### Locating the strain along [11-20] under uniaxial stress at which Pb6SeS5 (P-3m1) attains a target band gap

The aim is to find the strain along [11-20] under uniaxial stress that brings the band gap of Pb6SeS5 (P-3m1) to 0.35 eV with a tolerance of 0.01 eV. Calculations are carried out at the PBE level in VASP. The settings considered here are limited to 0, +1, +2 and +3 %.

A first run is performed at 0 % and gives 0.45 eV.

The starting setting lay at the end of the available range and produced a value that was too high. Only settings on one side are thus admissible, and +2 %, tested next, gives 0.35 eV.

As this matches 0.35 eV within the tolerance, the procedure is complete after two runs.